Matching a target Debye temperature within a set of crystals of space group R-3m

The task: find, among 10 crystals of space group R-3m, one with a Debye temperature of 298.36 K, to within 20.00 K. Each candidate is calculated separately with SevenNet-l3i5 in SevenNet 0.13.0. Each candidate's mean nearest-neighbour distance has been calculated before. The values are listed below.

| candidate | mean nearest-neighbour distance (Å) |
|---|---|
| Nb2CO | 2.2190 |
| La2HC | 2.6724 |
| Mg2Sc3AlO8 | 2.0076 |
| Mn3Ni3Ge2 | 2.4172 |
| Ba2CuO2F | 2.2652 |
| GeSb2Te2Se2 | 2.9021 |
| YAgF4 | 2.3060 |
| InCu2N | 2.2717 |
| Cs4NbAlBr12 | 2.8022 |
| Mg2Al3GaO8 | 1.9492 |

Earlier results for crystals of space group R-3m show that a larger mean nearest-neighbour distance mostly goes with a lower Debye temperature. This guides the choice.

1. The first candidate is GeSb2Te2Se2. Its Debye temperature comes out at 156.07 K.
2. This is too low. So the next crystal should have a smaller mean nearest-neighbour distance. We take La2HC, with mean nearest-neighbour distance 2.6724 Å. It gives 254.51 K.
3. Below the target. Next candidate: Mn3Ni3Ge2, with a smaller mean nearest-neighbour distance of 2.4172 Å. Result: 302.70 K.

That matches the target. The search stops here.